For AlCo (CsCl type), the mean nearest-neighbour distance should reach 2.414 Å, within 0.003 Å. The pressure needed is found with MEAM in LAMMPS. The choice is limited to 0, 5, 10 and 15 GPa, since runs are possible only there.

A first run at 0 GPa yields 2.476 Å. The value so far is too high. Since pressure usually brings the atoms closer together, the next setting is 10 GPa, which gives 2.431 Å. Through the last two results, a straight line meets the target at about 13.8 GPa, so the next run is at 15 GPa. It gives 2.413 Å. This is within the tolerance, so the search ends after three runs.